Dependence of the band gap of Mo2TeSe2S (P3m1) on strain along [0001] under uniaxial stress

For Mo2TeSe2S (P3m1), the strain along [0001] under uniaxial stress that gives a band gap of 0.423 eV within 0.008 eV is determined with TASK, using GPAW 26.7.0. The calculations were performed on structures relaxed in advance with PBE+D3(BJ). The available settings are limited to -2.25, -1.5, -0.75 and 0 %.

A first run is made at 0 % and gives 0.476 eV. −0.75 % was chosen next and gave 0.422 eV. It was selected because the first run, made at an extreme setting, gave a value that was too high, which leaves only the settings on one side. The result is close enough to 0.423 eV, so the search is ended. In total, two runs were made. Interpolated between the calculated points, the setting for exactly 0.423 eV is about −0.736 %.